The search is for one of 9 crystals that contain tin with a band gap of 0.5 eV, give or take 0.1 eV. Each candidate is calculated in turn with LDA in Quantum ESPRESSO. These calculations start from structures that had already been relaxed with another method, PBE+D3(BJ).

The mean atomic mass of every candidate is already known:

```json
[
  {"candidate": "GeSn2Te3SeS2 (P3m1)", "mean atomic mass (u)": 92.88},
  {"candidate": "Sn2SeS3 (P2_1/m)", "mean atomic mass (u)": 68.76},
  {"candidate": "SnO (Pmn2_1)", "mean atomic mass (u)": 67.35},
  {"candidate": "HfSnSe3S (P3m1)", "mean atomic mass (u)": 94.36},
  {"candidate": "SnCl4 (P2/c)", "mean atomic mass (u)": 52.10},
  {"candidate": "MoSnSe4 (P-6m2)", "mean atomic mass (u)": 88.42},
  {"candidate": "Pt2Sn2SeS7 (P3m1)", "mean atomic mass (u)": 77.58},
  {"candidate": "SnNCl (P3m1)", "mean atomic mass (u)": 56.06},
  {"candidate": "TiSn4S10 (P-3m1)", "mean atomic mass (u)": 56.22}
]
```

For crystals that contain tin, earlier results show that mean atomic mass and band gap tend to move in opposite directions: a higher mean atomic mass mostly means a smaller band gap. We use this to pick the next candidate.

MoSnSe4 goes first, and its band gap comes out at 0.0 eV. That is too low, so the next pick has a lower mean atomic mass: Pt2Sn2SeS7, at 77.58 u. It gives 0.3 eV. On a straight line through the last two results, the target falls at a mean atomic mass of about 70.35 u. So we try Sn2SeS3, the closest one left at 68.76 u, and get 0.7 eV. After three runs, the search comes up empty. Going by the results so far and the rule that guided the search, the crystal we want should have a mean atomic mass between 68.76 u and 77.58 u, yet none of the remaining candidates falls in that window. The closest result was that of Sn2SeS3, at 0.7 eV.